### Finding a target band gap among crystals that contain cadmium

Question: which of these 10 crystals that contain cadmium reaches a band gap of 0.83 eV, within 0.04 eV? We answer it with LDA in SIESTA, one candidate per run. Earlier calculations give the formation energy of each candidate. The table lists them.

```
candidate,structure,formation energy (eV/atom)
Mg2ZnCdS4,Pm,-1.13
Zn3CdHgS5,R3m,-0.65
Zn5CdTe3S3,P3m1,-0.43
Mg2ZnCdSO3,Pm,-1.91
Sc2Cd3SnO8,Cm,-2.30
Cd2Pb2TeSeS2,Amm2,-0.41
CdPbTe2,R-3m,-0.30
CdPbSeS,P3m1,-0.45
Cd2NF,R-3m,-0.77
ZnCd2Te2S,Imm2,-0.38
```

Among crystals that contain cadmium, the band gap is mostly smaller where the formation energy is higher. This is known from earlier results. We choose candidates with it in mind.

The first candidate is CdPbTe2. The calculation gives 0.00 eV.

The result is too low, so we go to a lower formation energy. The next candidate is Mg2ZnCdS4 (formation energy -1.13 eV/atom). We get 2.37 eV.

A straight line through the last two results reaches the target at a formation energy of about -0.59 eV/atom. The nearest remaining candidate is Zn3CdHgS5, with -0.65 eV/atom. We get 0.90 eV.

The value is above the target. So the next crystal should have a higher formation energy. CdPbSeS has -0.45 eV/atom, and it gives 0.85 eV.

So this crystal is the one we wanted. We stop.